# Pressure required for a given lattice parameter c in GaInSe2 (R3m)

Calculations (rVV10, the unnamed code) are used to find at which pressure the lattice parameter c of GaInSe2 (R3m) equals 23.152 Å, to within 0.070 Å. Only the settings 0, 2, 4 and 6 GPa are available for calculation.

Starting at 0 GPa, a value of 24.544 Å is found. Result so far: too high. It is known that pressure usually shortens the lattice parameters. Accordingly, 4 GPa was run next and gave 23.473 Å. A straight line through the last two runs reaches the target at about 5.2 GPa. The nearest available setting, 6 GPa, gives 23.186 Å. This is within the tolerance, and the search ends.